Our aim was to identify, among 10 crystals of space group P-3m1, a crystal with a density of 8.912 g/cm³ to within 0.200 g/cm³. Each candidate's density was calculated in turn with MEAM in LAMMPS. The following table lists the candidates together with their mean atomic mass, known in advance.

| candidate | mean atomic mass (u) |
|---|---|
| Ti2Ni | 51.5 |
| Co2Cu | 60.5 |
| CoPd | 82.7 |
| Ni2Pt | 104.2 |
| TiAl2Ni3 | 46.3 |
| NiPd5 | 98.5 |
| FeCo2 | 57.9 |
| Al2Ni | 37.6 |
| Co3Pd | 70.8 |
| CoCu | 61.2 |

For crystals of space group P-3m1, previous results indicate that the density tends to be higher where the mean atomic mass is higher, and the choice of the next candidate followed this trend. The first candidate was TiAl2Ni3, whose density came out as 6.300 g/cm³. This is too low, so we turned next to a crystal with a higher mean atomic mass, namely Co3Pd, whose mean atomic mass is 70.8 u. It gave 9.671 g/cm³. A linear estimate from the latest two points places the target at a mean atomic mass of about 65.3 u, and CoCu, whose mean atomic mass of 61.2 u is closest among those left, gave 8.858 g/cm³. The search therefore stopped with this crystal as the one being looked for.